### Finding the right density among crystals of space group P3m1 that contain selenium

Goal: find which of 12 crystals of space group P3m1 that contain selenium has a density of 5.38 g/cm³, within 0.10 g/cm³. We calculate the density one candidate at a time with PET-OMAD-S in UPET.

Here is the mean atomic mass for every candidate, known before the search:

\begin{tabular}{lr}
\hline
candidate & mean atomic mass (u) \\
\hline
InBiSe & 134.26 \\
Cd8TeSe3S4 & 87.00 \\
Zn3BeSeS3 & 47.54 \\
SnPbSeS & 109.24 \\
MgCd5Te3Se3 & 100.51 \\
NaLiSe2 & 46.97 \\
Zn2Pb2Te2SeS & 113.92 \\
BeSnPbSe3 & 95.31 \\
MgPbSeS & 85.63 \\
Zn2CdHgSe4 & 94.96 \\
MgCd2Te2Se & 97.22 \\
MgZn3SeS3 & 49.45 \\
\hline
\end{tabular}

For crystals of space group P3m1 that contain selenium, past results show mean atomic mass and density mostly rising together: a higher mean atomic mass, a higher density. That steers the search. First candidate: BeSnPbSe3, with a density of 6.50 g/cm³. Too high, so we chose MgPbSeS, with a lower mean atomic mass of 85.63 u. It gives 4.71 g/cm³. The linear estimate points to a mean atomic mass of about 89.25 u. Closest among the rest is Cd8TeSe3S4, with 87.00 u. Result: 5.33 g/cm³. So this crystal is the one the search was after. Done after three runs.